We searched among 12 crystals with the cubic perovskite structure that contain oxygen for one with a density of 7.2 g/cm³, within 0.2 g/cm³, calculating the density of one candidate at a time with SevenNet-0 in SevenNet. Before any runs were made, the mean atomic mass of every candidate was available, and the table listed it.

```
candidate	mean atomic mass (u)
BaTiO3	47
HgReO3	87
CaGeO3	32
EuTiO3	50
CaTiO3	27
NdAlO3	44
LaMnO3	48
MnHgO3	61
ScGaO3	33
InFeO3	44
BaBiO3	79
SrTiO3	37
```

Among crystals with the cubic perovskite structure that contain oxygen, earlier results showed that the density was mostly higher where the mean atomic mass was higher. The search followed this trend.

Starting with CaTiO3, we found a density of 3.8 g/cm³.

The value lay below the target, so the search moved to a higher mean atomic mass. For MnHgO3, with 61 u, the calculation gave 8.9 g/cm³.

From the last two results, a linear estimate gave a mean atomic mass of about 50 u. Of those not yet calculated, EuTiO3 was nearest at 50 u. It gave 6.8 g/cm³.

After three runs, the search was stopped. The results gathered and the guiding rule placed the mean atomic mass of the wanted crystal between 50 u and 61 u, but no remaining candidate had a value there. Of the crystals computed, EuTiO3 came closest, with 6.8 g/cm³.